**Choice of the number of layers for a given minimum direct gap of GaSe (P6_3mc)**

This section finds the number of layers that gives GaSe (P6_3mc) a minimum direct gap of 1.381 eV. The tolerance is 0.050 eV. LDA calculations in VASP are used. The geometries used here come from a prior PBE+D3(BJ) relaxation. Only the settings 1, 2, 3 and 4 layers can be used.

A first calculation at 4 layers yields 0.953 eV.

The first run used a setting at one end of the range. Its result was too low. Only settings on one side remain, so the next run uses 3 layers. It gives 1.107 eV.

That moved toward the target but fell short. At 2 layers, further on, the result is 1.371 eV.

This is within the tolerance, so the search ends.

All runs described above are listed here in order.

| layers | minimum direct gap (eV) |
|---|---|
| 4 | 0.953 |
| 3 | 1.107 |
| 2 | 1.371 |